## Searching crystals that contain iron for a given Fermi velocity

Which of 12 crystals that contain iron has a Fermi velocity of 2.626 ×10⁵ m/s, within 0.050 ×10⁵ m/s? Candidates are calculated one at a time, using PBE in the unnamed code. The mean nearest-neighbour distance of every candidate is known from earlier calculations. It is listed below.

```
candidate         mean nearest-neighbour distance (Å)
FeCoNi (P3m1)                                   2.501
Fe2CoPd (P4/mmm)                                2.518
FeCo (R-3m)                                     2.514
AlGaFe2 (P4/mmm)                                2.496
InFe2Co (P4/mmm)                                2.634
FeCo2Pd (P4mm)                                  2.505
ZnFe2Co (P4/mmm)                                2.559
FeCoPd2 (P4/mmm)                                2.677
Mn2FeCo (F-43m)                                 2.457
MnFe3 (P-6m2)                                   2.417
Fe2PdPt (Pmmm)                                  2.689
FeCo2Ni (Pmm2)                                  2.473
```

Among crystals that contain iron, a larger mean nearest-neighbour distance mostly goes with a higher Fermi velocity. Earlier results show this. The choice of candidate follows it.

1. First up: FeCo, with a calculated Fermi velocity of 2.872 ×10⁵ m/s.
2. The result is too high. Next is AlGaFe2, with a smaller mean nearest-neighbour distance (2.496 Å). It gives 2.634 ×10⁵ m/s.

This crystal meets the target of 2.626 ×10⁵ m/s. The search stops.